This search determines the biaxial strain in the (010) plane that gives MgSiO3 (P2_1/c) a mean nearest-neighbour distance of 1.6966 Å within 0.0006 Å. Each run is a PBEsol calculation in the unnamed plane-wave code. Results can be obtained for -1.6, -0.8, 0, +0.8 and +1.6 %, and for no setting in between or beyond.

At +0.8 %, the first calculation gives 1.7019 Å. The next run uses 0 % and gives 1.6991 Å. It was chosen because the value so far is too high and stretching a crystal usually moves its atoms apart. From a straight line through the two latest points, the target lies at about -0.71 %. At -0.8 %, the nearest setting, the result is 1.6963 Å. With this result the target of 1.6966 Å is met within the tolerance, after three runs in total.